Calculations with PBE+D3 in CP2K, done one candidate at a time, were used to find which of 12 crystals of three elements has an effective hole mass of 0.480 mₑ, within 0.040 mₑ. Geometries come from an earlier relaxation with PBE+D3(BJ). Known minimum direct gaps from earlier calculations, per candidate:

\begin{tabular}{lrr}
\hline
candidate & structure & minimum direct gap (eV) \\
\hline
SbSBr & Pnma & 1.76 \\
Sn3Se5S & P3m1 & 0.81 \\
Ag2SO4 & Fddd & 1.44 \\
GaInSe2 & R3m & 0.32 \\
Sn4Se7S & Pm & 0.55 \\
In2SeS & R3m & 0.46 \\
SnSeS & Cm & 0.84 \\
Ga3InS4 & P3m1 & 1.18 \\
InClO & Pmmn & 2.60 \\
GaAgBr4 & C2/m & 1.22 \\
CdSn3O4 & P4mm & 1.23 \\
As4P3Cl3 & Pc & 0.71 \\
\hline
\end{tabular}

The choice is guided by earlier results for crystals of three elements, where a larger minimum direct gap mostly came with a larger effective hole mass.

The calculated effective hole mass of Sn4Se7S, the first candidate, is 0.628 mₑ.

The result is too high. GaInSe2, whose minimum direct gap is 0.32 eV and so smaller, gives 0.122 mₑ.

From a straight-line estimate the target should lie at a minimum direct gap of about 0.48 eV. Next is In2SeS (0.46 eV), giving 0.166 mₑ.

Nothing found. Going by the data collected and the rule the search follows, the window for minimum direct gap is 0.46 eV to 0.55 eV, and no remaining candidate sits inside it. The nearest value came from Sn4Se7S: 0.628 mₑ.